Which pressure gives Sr2SnPbO6 (P4/mmm) a density of 7.145 g/cm³, within 0.010 g/cm³? This is found by calculation, with r2SCAN in the unnamed code. No setting other than 0, 2, 4 and 6 GPa can be run.

First run at 6 GPa: the result is 7.228 g/cm³.

The value so far is too high. Since pressure raises the density, the next setting is 4 GPa, on the side this points to. It gives 7.143 g/cm³. The result is within the tolerance. The search is complete after two runs.